Finding a crystal with a given density of states near the Fermi level among films that contain hafnium

This search looks among 14 films that contain hafnium for a density of states near the Fermi level of 0.26 states/eV per atom within 0.02 states/eV per atom. Candidates are taken one by one, and each is calculated with PBEsol in VASP 6.6.1.

Earlier calculations provide the mean nearest-neighbour distance of all candidates, listed here.

```
candidate       crystal structure                     film  mean nearest-neighbour distance (Å)
Hf4CN(010)                   Cmmm                   11.3 Å                                2.213
HfNi2Si2(100)              I4/mmm                    5.6 Å                                2.322
HfNbCN(11-20)                P3m1                    9.3 Å                                2.138
HfAl3(111)             Cu3Au type                    7.0 Å                                2.819
HfNi4W(100)                  C2/m                   11.7 Å                                2.506
Hf3SiCN(001)                    –  14 Å, Si at the surface                                2.250
HfNb2CN2(010)                Imm2                    6.6 Å                                2.134
Li2Hf3Ru5(110)                  –  11 Å, Li at the surface                                2.644
HfReSi(10-10)               P-62m                   12.0 Å                                2.549
HfCu(110)               CsCl type                   11.3 Å                                2.685
Hf2SiC(100)                  Imm2                    6.2 Å                                2.166
Hf2SiSn(010)               P2_1/m                    3.9 Å                                2.714
ZrHfNi2(001)                    –   8 Å, Zr at the surface                                2.546
ZrHfTi2N4(100)             I4/mmm                   11.0 Å                                2.136
```

The choice is guided by earlier results for films that contain hafnium, in which a larger mean nearest-neighbour distance mostly goes with a higher density of states near the Fermi level. Starting with ZrHfNi2(001), we obtain 0.85 states/eV per atom. The value is too high. HfNb2CN2(010), whose mean nearest-neighbour distance is smaller at 2.134 Å, comes next and gives 0.27 states/eV per atom. This crystal meets the target within the tolerance, and no further candidates need to be checked.